## Going through films with (100) faces that contain oxygen for one with the wanted ionisation energy

This search goes through 10 films with (100) faces that contain oxygen looking for an ionisation energy of 5.60 eV (tolerance 0.10 eV). Each candidate is calculated on its own, using revPBE in SIESTA. Before these calculations, all structures had been relaxed with PBEsol. Earlier calculations give the band gap for all candidates, collected in this table.

| candidate | crystal structure | film | band gap (eV) |
|---|---|---|---|
| Zr2SeO3(100) | – | 10 Å, Se at the surface | 0.736 |
| ZrTiO4(100) | C2/m | 5.1 Å | 2.319 |
| HfO2(100) | P4_2/nmc | 5.3 Å | 2.749 |
| TiWO4(100) | Imm2 | 4.0 Å | 0.442 |
| Sr2HfSnO6(100) | I4/m | 11.4 Å | 2.793 |
| Ga2O3(100) | C2/m | 6.0 Å | 2.353 |
| ZrO2(100) | P2_1/c | 15.2 Å | 3.446 |
| Mg2CdO3(100) | C2/m | 19.8 Å | 1.923 |
| Zr2SO3(100) | – | 10 Å, S at the surface | 1.421 |
| MgGeO3(100) | C2/m | 18.5 Å | 2.998 |

Earlier work on films with (100) faces that contain oxygen suggests a rule of thumb: where the band gap is larger, the ionisation energy is mostly higher too. We follow it here.

MgGeO3(100) goes first and gives 7.65 eV. Since the value exceeds the target, the next candidate is Zr2SO3(100), whose band gap is smaller at 1.421 eV. Its result is 6.40 eV. The last result is above the target, so the search moves to a smaller band gap. Zr2SeO3(100), with 0.736 eV, gives 5.60 eV. That settles it: this is the crystal we were looking for.